### Finding the strain along [11-20] under uniaxial stress that gives ScGe2SbTe5 (P3m1) a chosen transverse strain

At which strain along [11-20] under uniaxial stress does the transverse strain of ScGe2SbTe5 (P3m1) come to 0.20 %, within 0.03 %? I used rev-vdW-DF2 calculations in VASP 6.6.1 to find out. Only the settings -1, -0.5, +0.5 and +1 % are open to calculation here.

I started at −1 %, which gives 0.28 %. So far the value is too high. Since a crystal that is stretched in one direction usually shrinks across it, I moved to −0.5 %, which gives 0.13 %. Neither −1 % nor −0.5 % gives a result within the tolerance, although 0.20 % lies between the two, and no setting lies between them. I report −0.5 % as the closest, at 0.13 %. A straight line through both results meets 0.20 % at about −0.73 %.